The aim was to find which of 14 crystals of space group Pa-3 had a transverse speed of sound of 1.39 km/s, within 0.10 km/s. The transverse speed of sound was calculated for one candidate at a time with PET-OMat-S in UPET.

Each candidate's mean atomic mass was known beforehand, as listed here.

```
candidate	mean atomic mass (u)
PtTe2	150.09
RuSe2	86.34
PtP2	85.68
AlSb	74.37
NiAs2	69.51
SnO2	50.24
PdP2	56.12
MoTe2	117.05
NiP2	40.21
PtAs2	114.97
AlAs	50.95
GeO2	34.88
RuTe2	118.76
RuO2	44.36
```

Earlier results for crystals of space group Pa-3 showed that those with a higher mean atomic mass mostly had a lower transverse speed of sound. This guided the choice of candidates.

The search began with RuO2, whose transverse speed of sound came out as 4.31 km/s. To bring the value down, a higher mean atomic mass was needed. PtTe2, with a mean atomic mass of 150.09 u, came next and gave 1.36 km/s. The search ended here, since this crystal was the one being looked for.